For ScGe2SbS5 (single layer), the question is which biaxial strain in its plane gives a film height of 12.33 Å, within 0.01 Å. Calculations with PBEsol, run in CP2K 2026.2, are used to answer it. Keep in mind that runs exist only for 0, +0.5, +1 and +1.5 %, so the answer must be one of these settings.

A first calculation at 0 % yields 12.40 Å.

The search began at one boundary of the settings, where the value proved too high. Moving to the only side left, it tries +0.5 % and finds 12.34 Å.

The run at +0.5 % gives 12.34 Å, which meets the target. In total the search needed two runs.